### Screening crystals of space group I-42m that contain sulfur by lattice parameter a

Among 10 crystals of space group I-42m that contain sulfur, we look for a lattice parameter a of 5.770 Å within 0.030 Å, running PBE calculations in CP2K 2026.2 for one candidate at a time. We already know the mean atomic mass of all candidates, as the following table shows.

```
candidate    mean atomic mass (u)
Zr3HfS8                        59
Hf3TiS8                        70
Ba3Sr3Pb2SO                   114
Mg4TeSe2S                      52
Hf3SnS8                        76
TiCu2HgS4                      63
CrCu2SnS4                      53
Li2Cu2WS4                      50
Li2ZnSnS4                      41
Zr2HfTiS8                      55
```

The choice follows a trend from earlier results for crystals of space group I-42m that contain sulfur: where the mean atomic mass is higher, the lattice parameter a is mostly larger. For Zr2HfTiS8, the first candidate, we get 6.196 Å. We are above the target and move to a lower mean atomic mass: Li2ZnSnS4, at 41 u, yields 5.492 Å. The linear estimate through the last two points is a mean atomic mass of 47 u. The nearest candidate still open is Li2Cu2WS4, with 50 u. The result is 5.775 Å. This crystal is the one the search looks for, so it ends here.